Tuning the pressure to reach a chosen change in volume per atom in VSi5C6 (P-4m2)

Which pressure brings the change in volume per atom of VSi5C6 (P-4m2) to -1.733 %? We accept anything within 0.200 %. To find out, we run PBEsol in SIESTA 5.4.2. There are runs at 2.5, 5, 7.5 and 10 GPa. Those are the only settings we can use.

Start with 2.5 GPa. The value comes out at -1.143 %.

With the extreme setting yielding an excessive value in the first run, the remaining candidates all lie on a single side. The subsequent calculation at 5 GPa returns -2.231 %. The target -1.733 % is between two neighbouring settings, 2.5 GPa and 5 GPa. Each result is outside the tolerance. The closer of the two is 5 GPa, which gives -2.231 %. If we connect the two results with a straight line, it reaches the target at about 3.9 GPa.